Search over biaxial strain in the (0001) plane for a target density of SiO2 (P3_221)

The target was a density of 2.642 g/cm³, within 0.009 g/cm³, for SiO2 (P3_221), to be reached by choosing the biaxial strain in the (0001) plane. The calculations were done with BKS in LAMMPS 22 Jul 2025. Only -1, 0, +1 and +2 % were available as settings for the runs.

At 0 %, the first result was 2.615 g/cm³. At this point the result was too low. It is known that stretching a crystal usually lowers its density, so the search moved to -1 %. This gave 2.660 g/cm³. The search closed with no setting inside the tolerance. The results for -1 % and 0 %, two neighbouring settings, lay on either side of 2.642 g/cm³. Of these, -1 % was closer, giving 2.660 g/cm³. A linear estimate put the target at roughly -0.6 %.